Task: find which of 12 films that contain tellurium has an electron affinity of 4.92 eV, within 0.06 eV. The electron affinity is calculated for one candidate at a time with r2SCAN in VASP 6.6.1. All structures were first relaxed with PBE and then used as input. Earlier calculations give the following values of band gap for the candidates.

\begin{tabular}{lrrr}
\hline
candidate & crystal structure & film & band gap (eV) \\
\hline
Cd3Hg2Te4Se(100) & I-4m2 & 9.3 Å & 1.18 \\
GaInTe2(11-20) & R-3m & 8.6 Å & 0.33 \\
AgInTe2(100) & P-42\_1m & 11.0 Å & 0.58 \\
Cs2TeCl6(111) & Fm-3m & 12.5 Å & 3.06 \\
Ge2SnTeSe2(11-20) & P3m1 & 4.2 Å & 1.23 \\
ZnTe(11-20) & wurtzite & 10.9 Å & 2.35 \\
Bi2TeO2(101) & I4/mmm & 3.8 Å & 1.15 \\
GeSnTeS(010) & Cm & 8.4 Å & 1.01 \\
Sb4Te5Se(010) & C2/m & 4.2 Å & 1.63 \\
Sc2GeTe2Se2(100) & Imm2 & 8.6 Å & 0.69 \\
Ge2TeS(010) & Cm & 4.0 Å & 1.23 \\
PtTeS(11-20) & P3m1 & 3.8 Å & 0.81 \\
\hline
\end{tabular}

Among films that contain tellurium, a larger band gap has mostly gone with a smaller electron affinity in earlier results, and the search uses this to choose the next candidate. The first candidate is Ge2SnTeSe2(11-20). Its electron affinity comes out as 3.90 eV. The result is too low. GaInTe2(11-20), with a smaller band gap (0.33 eV), follows and gives 4.88 eV. This crystal meets the target, and no further candidates need to be checked.